This study searches for the strain along [0001] under uniaxial stress that brings the uniaxial stress of Zr2Hf2N3 (R3m) to -4.5 GPa, to within 0.5 GPa, using PET-MAD-S 1.6 calculations in UPET 0.3.1. Only the settings -1.6, -0.8, +0.8 and +1.6 % were available for the runs.

A first calculation at +1.6 % returns 4.7 GPa. At this point the result is too high. It is known that more stretching needs more tensile stress. This points the search toward -0.8 %, where the value is -2.4 GPa. A straight line through the last two runs reaches the target at about -1.51 %. The nearest available setting is -1.6 %, which gives -4.8 GPa. This meets the target of -4.5 GPa within the tolerance, so the search stops after three runs.